This memo describes a search for the pressure at which CuO (rock salt) has a Fermi velocity of 5.11 ×10⁵ m/s, with a tolerance of 0.01 ×10⁵ m/s. The calculations use PBEsol in PySCF. Calculations are available only at the following settings: 0, 4, 8, 12 and 16 GPa.

A first calculation at 4 GPa yields 4.97 ×10⁵ m/s. With the value too low and only one run available, the correct direction is unknown. A run at 0 GPa gives 4.91 ×10⁵ m/s. Using a linear estimate from the last two runs, the target lies at about 13.3 GPa. The nearest available setting, 12 GPa, gives 5.11 ×10⁵ m/s. The result agrees with the target of 5.11 ×10⁵ m/s within the tolerance, so no further runs are needed.